**Ti (hcp): share of Ti replaced by Sc required for a target Poisson's ratio**

We seek the share of Ti replaced by Sc at which the Poisson's ratio of Ti (hcp) reaches 0.2949 within 0.0020, using calculations with PBEsol in Quantum ESPRESSO. Computations were restricted to 0, 12.5, 50 and 87.5 %.

We start at 87.5 %, which gives 0.2581.

The first run used an extreme setting and gave a value below the target, so only settings on one side remain. The next is 12.5 %, which gives 0.2940.

The target of 0.2949 is thus met within tolerance, after two runs.